**Adjusting biaxial strain in the (001) plane to reach a target minimum direct gap in Al2O3 (C2/m)**

Target: a minimum direct gap of 5.229 eV for Al2O3 (C2/m), within 0.020 eV. Setting varied: biaxial strain in the (001) plane. Method: PBEsol in GPAW 26.7.0. Only the settings -3, -2, -1 and 0 % can be used here, so any value in between has to be judged from these runs.

Run 1 is at −1 % and yields 5.000 eV. That is too low, and a single run does not tell us which way to move. A second run at −2 % gives 5.122 eV. From a linear estimate through the last two points, the target should be reached at roughly −2.9 %. Running at the nearest setting, −3 %, gives 5.215 eV. That result is close enough to the target, and the search ends.